Target: a minimum direct gap of 1.374 eV, within 0.100 eV, among 12 crystals of space group Cmmm. Candidates are computed in turn with rev-vdW-DF2 in CP2K.

The mean nearest-neighbour distance of every candidate is known from earlier calculations and listed below.

| candidate | mean nearest-neighbour distance (Å) |
|---|---|
| PbBrCl | 2.957 |
| Rb2Ca2BrCl5 | 2.894 |
| Cs2Ca2BrCl5 | 2.935 |
| SnBrCl | 2.907 |
| ZrHfO4 | 2.082 |
| SrBrCl | 2.940 |
| CaBrCl | 2.782 |
| HfSnO4 | 2.082 |
| ZrSiO4 | 1.860 |
| Ti3GeO8 | 1.938 |
| K2Ca2BrCl5 | 2.837 |
| GeSn3O8 | 2.002 |

Since a larger mean nearest-neighbour distance has mostly meant a larger minimum direct gap for crystals of space group Cmmm in earlier results, the next candidate is picked by its mean nearest-neighbour distance. First candidate: ZrHfO4, with a minimum direct gap of 3.502 eV. This is too high. The next candidate should have a smaller mean nearest-neighbour distance. ZrSiO4, at 1.860 Å, gives 1.413 eV. This crystal is the one the search was looking for.